## Strain along [100] under uniaxial stress required for a target mean nearest-neighbour distance in Ba2ZrTiO6 (P4mm)

The aim is to find the strain along [100] under uniaxial stress at which Ba2ZrTiO6 (P4mm) has a mean nearest-neighbour distance of 2.1459 Å, to within 0.0009 Å. Calculations were performed with PET-MAD-S 1.6 using UPET 0.3.1. The search is restricted to the computed settings, namely -2, -1, 0, +1 and +2 %.

Starting at 0 %, the value obtained is 2.1406 Å.

As stretching a crystal usually moves its atoms apart, and the value obtained so far was too low, the search continued with +2 %. The result was 2.1463 Å.

This value lies within the tolerance of the target, and the search stops after two runs.